We now ask which of 12 crystals of space group P4mm has a formation energy of -2.6583 eV/atom, within 0.1000 eV/atom. The formation energy is calculated with PBE in the unnamed plane-wave code, one candidate at a time. Earlier calculations provide the mean nearest-neighbour distance of every candidate, which we collect here.

```
candidate,mean nearest-neighbour distance (Å)
NbCrW2AsP,2.5686
YbTiWO6,1.9494
HfTiPb2O6,2.0515
SrSn2PbO6,2.1803
Hf2V2SiGe,2.6157
Hf2Ge2TeO,2.6269
Ba2TiPbO6,2.1529
Ga2InAsP2,2.5250
PbTiO3,1.9895
Co3NiPtSi5,2.4469
TiPdPt2,2.7421
Cu3Ag3Sn2,2.7758
```

The choice is guided by what earlier results show for crystals of space group P4mm. Within this group, a larger mean nearest-neighbour distance mostly comes with a higher formation energy.

We begin with TiPdPt2, which gives -0.4833 eV/atom. Since the value is too high, the next candidate should have a smaller mean nearest-neighbour distance. We take Ba2TiPbO6, with 2.1529 Å, which gives -2.3765 eV/atom. From a linear estimate based on the last two runs, the target should lie at a mean nearest-neighbour distance near 2.0652 Å. The closest candidate left is HfTiPb2O6, with 2.0515 Å. Its result is -2.4031 eV/atom. We are above the target, and a crystal with a smaller mean nearest-neighbour distance comes next: PbTiO3, at 1.9895 Å. Its result is -2.3168 eV/atom. With PbTiO3, the value moved away from the target rather than towards it. The mean nearest-neighbour distance alone does not settle the question, so the search continues. We are above the target, and a crystal with a smaller mean nearest-neighbour distance comes next: YbTiWO6, at 1.9494 Å. Its result is -2.7013 eV/atom. The result lies within the tolerance, which makes this the crystal sought. No further candidates need to be checked.